Our task is to find a crystal. It should have a mean nearest-neighbour distance of 2.589 Å, within 0.030 Å. The candidates are 10 crystals that contain gallium, and we calculate them one by one with MS-B86bl in VASP 6.6.1.

Before starting, look at the mean atomic mass. The table gives it for all candidates.

| candidate | mean atomic mass (u) |
|---|---|
| GaCuSeS (Cc) | 61.08 |
| GaCuSe2 (I-42d) | 72.80 |
| Ga2InAsP2 (I-4m2) | 65.19 |
| YGaCO (P6_3mc) | 46.66 |
| Ga4Bi3Sb (I4mm) | 128.45 |
| GaN (zinc blende) | 41.87 |
| Ga3InAs4 (Pm-3m) | 77.96 |
| Ga2InBi2As (I-4m2) | 124.52 |
| Ga3In4BSb8 (P3m1) | 103.33 |
| GaP (WC type) | 50.35 |

We can use earlier results for crystals that contain gallium. In these, a higher mean atomic mass usually comes with a larger mean nearest-neighbour distance. So the mean atomic mass helps us choose.

1. Our first choice is Ga2InBi2As. For it we obtain 2.681 Å.
2. This result is too high. So we pick a crystal with a lower mean atomic mass. We choose Ga3In4BSb8, whose mean atomic mass is 103.33 u. It gives 2.604 Å.

That is a match. The crystal meets the target of 2.589 Å, and the search ends after two runs.